**Screening mercury-doped crystals by change in volume per atom**

Using MACE 0.3.16 with MACE-MPA-0+D3(BJ), we calculate the change in volume per atom of 12 mercury-doped crystals, one at a time, looking for a value of 1.83 % within 0.20 %.

Earlier calculations give the distance to the site's neighbours of each candidate, as listed in the table below.

| candidate | crystal structure | defect | mean distance to neighbours (Å) |
|---|---|---|---|
| Al4AsP3 | Amm2 | Hg-doped, cell of 32 atoms | 2.57 |
| ZnAl2O4 | spinel | Hg-doped, cell of 28 atoms | 2.23 |
| AlAgS2 | I-42d | Hg-doped, cell of 32 atoms | 2.53 |
| GaInTe2 | P-6m2 | Hg-doped, cell of 32 atoms | 2.85 |
| CsKScAgCl6 | F-43m | Hg-doped, cell of 40 atoms | 2.73 |
| ScAlN2 | R-3m | Hg-doped, cell of 32 atoms | 2.27 |
| Al2In3As5 | R3m | Hg-doped, cell of 40 atoms | 2.61 |
| ZnCd7Se8 | P3m1 | Hg-doped, cell of 48 atoms | 2.67 |
| GaIn3Te2Se2 | P3m1 | Hg-doped, cell of 32 atoms | 2.84 |
| GaInSe2 | P-6m2 | Hg-doped, cell of 32 atoms | 2.73 |
| ZnSnTe2 | R3m | Hg-doped, cell of 28 atoms | 2.79 |
| Sb2Se3 | Pnma | Hg-doped, cell of 40 atoms | 2.71 |

Among mercury-doped crystals, a larger distance to the site's neighbours has mostly gone with a smaller change in volume per atom in earlier results. This helps us decide which candidate to try.

For Hg-doped ZnAl2O4, the first candidate, the calculated change in volume per atom is 5.71 %.

Too high. A larger distance to the site's neighbours should help, so Hg-doped ZnCd7Se8 is next, with a distance to the site's neighbours of 2.67 Å. It gives 0.09 %.

From a straight line through the two most recent results, we need a distance to the site's neighbours of about 2.53 Å. Hg-doped AlAgS2, with 2.53 Å, is the closest of the remaining candidates and gives 2.05 %.

A straight line through the last two results puts the target at a distance to the site's neighbours of about 2.55 Å. Of the remaining candidates, Hg-doped Al4AsP3 comes nearest (2.57 Å), and it gives 1.72 %.

As this falls within the tolerance, the search ends with this crystal, after four runs in total.